The formation energy of crystals that contain magnesium and the choice of one crystal to match a target

The target was a formation energy of -0.27 eV/atom, with a tolerance of 0.03 eV/atom, and the candidates were 9 crystals that contain magnesium. Each run used LDA in Quantum ESPRESSO and covered a single candidate.

Before any runs were made, the mean atomic mass of every candidate was available, and the table listed it.

```
candidate	mean atomic mass (u)
MgSiO3 (Pnma)	20.1
Mg3ZnS4 (P4/mmm)	33.3
MgSiN2 (P3m1)	20.1
MgCdSe2 (R3m)	73.7
Mg4AsCl5 (P-62m)	34.9
Mg4AsBr5 (P-62m)	57.2
MgZn5S6 (P3m1)	45.3
MgSn2Br6 (P-31m)	82.3
Mg4Ag4Sb3As (P-43m)	80.7
```

Among crystals that contain magnesium, earlier results showed that the formation energy was mostly higher where the mean atomic mass was higher. The search followed this trend. The search started with Mg4AsBr5. Its formation energy was -1.39 eV/atom. The value lay below the target, so the search moved to a higher mean atomic mass. For Mg4Ag4Sb3As, with 80.7 u, the calculation gave -0.26 eV/atom. The value was close enough to -0.27 eV/atom, and the search stopped with this crystal.